Finding a crystal of the right Sommerfeld coefficient among crystals of space group P4/mmm

We search 10 crystals of space group P4/mmm for a Sommerfeld coefficient of 2.514 mJ/(K²·mol of atoms), within 0.200 mJ/(K²·mol of atoms), calculating one candidate at a time with PBEsol+DMFT in w2dynamics 1.1.5 on the bands of Quantum ESPRESSO 7.5. All structures had been relaxed with PBEsol before the properties were calculated with a different method. The DMFT results are for the paramagnetic state at 600 K.

Earlier calculations provide the quasiparticle mass enhancement for each of the candidates, which we collect in the table below.

```
candidate  mass enhancement
Al2GaCo3               1.41
FeSi2                  1.32
NiPt2Sn                1.48
NiAg                   3.00
Ti2Al5Co               1.45
Sc2CoSn                1.49
NiPt                   1.60
NbV3                   1.35
Sc2InCo                1.56
NiPd2Sn                1.79
```

Earlier results for crystals of space group P4/mmm show that those with a larger quasiparticle mass enhancement mostly have a larger Sommerfeld coefficient, and we use this to guide the choice of the next candidate.

The search starts with NiPt, for which the result is 7.138 mJ/(K²·mol of atoms). The result is too high, so we pick FeSi2, which has a smaller quasiparticle mass enhancement of 1.32. Its calculation gives 0.805 mJ/(K²·mol of atoms). A linear estimate based on the last two results gives a quasiparticle mass enhancement of about 1.40, and Al2GaCo3, with 1.41, is closest among the remaining candidates. Its result is 1.334 mJ/(K²·mol of atoms). The value is too low. A larger quasiparticle mass enhancement should help, so we take Sc2InCo, whose quasiparticle mass enhancement is 1.56, and obtain 2.538 mJ/(K²·mol of atoms). The search is thus finished after four runs, since this crystal is the one we set out to find.